**Search among crystals of four elements by effective hole mass**

An effective hole mass of 2.023 mₑ, within 0.090 mₑ, is the target for a search among 13 crystals of four elements. Each candidate is calculated in turn with PBE in Quantum ESPRESSO. For each candidate, the band gap has been obtained in earlier calculations. The values are as follows.

```
candidate    structure  band gap (eV)
NaLiTa2S6           R3           1.01
Li2MgTa2O7      I4/mmm           2.23
Cs4TaBiBr12      P-3m1           1.13
Sc2Ga2InN5        R-3m           0.99
AlInAsP             Pm           0.76
HfZn2SnO6           R3           2.53
YAl3Ga2N6         P3m1           2.10
MgCd2TeSe2        P3m1           0.67
HfSi2SnO8         Immm           2.30
Co2SbAsS2         P2_1           0.51
MgZn2CdO4           Cm           0.82
ScAlGa2N4        P-4m2           2.14
LaTaPb2O6         C2/m           2.03
```

The choice is guided by earlier results for crystals of four elements, in which a larger band gap mostly came with a larger effective hole mass.

A value of 0.693 mₑ is calculated for the first candidate, Sc2Ga2InN5.

A larger band gap is sought because the last value is too low. The candidate LaTaPb2O6 (2.03 eV) is taken and gives 0.913 mₑ.

As the last value lies below the target, HfZn2SnO6, with a larger band gap of 2.53 eV, follows. It yields 4.257 mₑ.

A linear estimate from the last two results places the target at a band gap near 2.20 eV. The closest remaining candidate is Li2MgTa2O7, at 2.23 eV, which yields 1.967 mₑ.

This is the crystal that was looked for. The search is concluded after four runs.